The aim is to find the biaxial strain in the (001) plane at which SiS2 (Ibam) has an effective hole mass of 1.71 mₑ, within 0.01 mₑ. The runs were made with r2SCAN+D4 in the unnamed plane-wave code. Calculations can be run only at the settings 0, +0.8, +1.6 and +2.4 %, so the answer has to be taken from among these values.

The first run, at 0 %, gives 1.60 mₑ.

The search began at the edge of the available settings, where the result came out too low. This leaves one direction open, and the run with +1.6 % gives 1.71 mₑ. The result lies within the tolerance, and the search stops here.